### Which of the crystals that contain lutetium has the wanted mean nearest-neighbour distance

This entry searches 14 crystals that contain lutetium for one whose mean nearest-neighbour distance is 2.07 Å to within 0.05 Å. Candidates are calculated one after another with PBEsol, using VASP. What is known beforehand is the mean atomic mass of each candidate, as given below.

| candidate | structure | mean atomic mass (u) |
|---|---|---|
| Lu2Sn2O7 | Fd-3m | 63.58 |
| La5LuO9 | R3 | 67.57 |
| GdLuTe2 | R-3m | 146.85 |
| K2LuAuI6 | Fm-3m | 121.15 |
| NaLi2Lu3Rh3Sb3 | Imm2 | 102.98 |
| Lu4S5O | C2 | 87.62 |
| LuYAl2O6 | P3m1 | 41.38 |
| Lu2Pd2Si | P4/mbm | 118.17 |
| LuNbO4 | I4_1/amd | 55.31 |
| LuMg | WC type | 99.64 |
| LuBr2 | fluorite | 111.59 |
| LuHO2 | Pa-3 | 51.99 |
| LuS2 | P4/nmm | 79.70 |
| LuO2 | P4/nmm | 68.99 |

The choice is guided by earlier results for crystals that contain lutetium, in which the mean atomic mass and the mean nearest-neighbour distance mostly rise together.

1. Starting with LuYAl2O6, the calculation gives 1.95 Å.
2. That is too low, so a crystal with a higher mean atomic mass is chosen next: LuHO2, whose mean atomic mass is 51.99 u. It gives 1.48 Å.
3. For LuHO2 the result departed from the target against expectation, showing that the mean atomic mass is only part of the picture. The search carries on from here. Since the result lies below the target, the next candidate should have a higher mean atomic mass. The crystal Lu4S5O, with 87.62 u, gives 2.44 Å.
4. A straight line through the last two results puts the target at a mean atomic mass of about 73.89 u. Of the candidates left, LuO2 comes nearest, at 68.99 u, and gives 2.27 Å.
5. A linear estimate through the previous two points places the target at a mean atomic mass near 47.07 u. Of the untried candidates, LuNbO4 with 55.31 u lies closest and comes out at 1.90 Å.
6. By a linear estimate from the last two results, the target corresponds to a mean atomic mass near 61.60 u. The closest remaining candidate is Lu2Sn2O7 (63.58 u), which yields 2.10 Å.

The value is close enough to the target of 2.07 Å, so the search ends with this crystal.